**Identification of a crystal with a specified maximum zone-centre phonon frequency without LO shift among crystals of space group P-6m2 that contain bismuth**

From a set of 9 crystals of space group P-6m2 that contain bismuth, a crystal with a maximum zone-centre phonon frequency without LO shift of 136.32 cm⁻¹, within 3.00 cm⁻¹, is to be found by successive PET-OMat-S calculations with UPET 0.3.1.

The candidates are listed below together with their known mean atomic masses.

| candidate | mean atomic mass (u) |
|---|---|
| InAgAu3Bi | 170.43 |
| InCo3AgBi | 101.41 |
| Ca2BiBr | 92.26 |
| InCu4Bi | 96.33 |
| Mn3GaFe3Bi | 76.38 |
| K3In3Bi2 | 109.96 |
| Ba3BiP | 130.39 |
| InPd4Bi | 124.91 |
| Sr3BiP | 100.56 |

Candidates are selected on the basis that, for crystals of space group P-6m2 that contain bismuth, earlier results mostly link a higher mean atomic mass with a lower maximum zone-centre phonon frequency without LO shift.

1. The first candidate, InPd4Bi, yields a maximum zone-centre phonon frequency without LO shift of 171.71 cm⁻¹.
2. A higher mean atomic mass is sought next because the value is too high, and Ba3BiP, with a mean atomic mass of 130.39 u, gives 201.48 cm⁻¹.
3. Contrary to expectation, the result for Ba3BiP departs further from the target. The mean atomic mass thus provides only a partial guide, and the search goes on. A higher mean atomic mass is sought next because the value is too high, and InAgAu3Bi, with a mean atomic mass of 170.43 u, gives 137.23 cm⁻¹.

With this value, the target of 136.32 cm⁻¹ is reached, and this crystal was taken as the answer after three runs.